The strain along [001] under uniaxial stress at which Zr2HfTiO8 (P-42m) attains a given mean nearest-neighbour distance

The strain along [001] under uniaxial stress is sought at which Zr2HfTiO8 (P-42m) has a mean nearest-neighbour distance of 1.9768 Å, within 0.0009 Å, using calculations with PBEsol in VASP 6.6.1. No settings other than -3, -2, -1 and 0 % were accessible to the calculations.

The search starts at 0 %, which gives 1.9892 Å. It is known that stretching a crystal usually moves its atoms apart. As the current value is too high, the next run uses −1 % and gives 1.9826 Å. A straight line through the last two runs reaches the target at about −1.9 %. The nearest available setting, −2 %, gives 1.9766 Å. The result meets the target of 1.9768 Å within the tolerance, so the search stops here.